## A target ionisation energy among films that contain sulfur

This section seeks, among 11 films that contain sulfur, one whose ionisation energy is 4.2 eV within 0.1 eV. Each candidate is calculated in turn with PBEsol in Quantum ESPRESSO.

Listed in the following table is the mean nearest-neighbour distance of each candidate, as obtained in earlier calculations.

```
candidate          crystal structure    film  mean nearest-neighbour distance (Å)
Cd5TeSe2S2(100)                I-4m2   8.6 Å                                2.550
ZnBe3Se2S2(11-20)                R3m   5.4 Å                                2.122
SnS2(001)                      Fd-3m   7.8 Å                                2.516
Cu2S(001)                   P4_32_12   7.8 Å                                2.201
Sn2TeS(010)                       Cm   8.5 Å                                2.723
CdPb3S4(11-20)                  R-3m  10.2 Å                                2.658
Pb2SeS(100)                   P4/nmm   6.4 Å                                2.690
SnPbSeS(11-20)                   R3m   4.2 Å                                2.665
Zn3Hg2SeS4(010)                 Imm2   7.9 Å                                2.338
ZrSO(001)                      P2_13   5.7 Å                                2.112
PbS(001)                   rock salt  14.8 Å                                2.827
```

For films that contain sulfur, earlier results indicate that a larger mean nearest-neighbour distance usually comes with a lower ionisation energy. The search uses this as a guide.

With SnPbSeS(11-20) as the first candidate, the result is 4.7 eV. Next comes PbS(001), chosen for its larger mean nearest-neighbour distance of 2.827 Å because the last result was too high, and it yields 4.3 eV. With this result inside the tolerance, the search among crystals ends after two runs.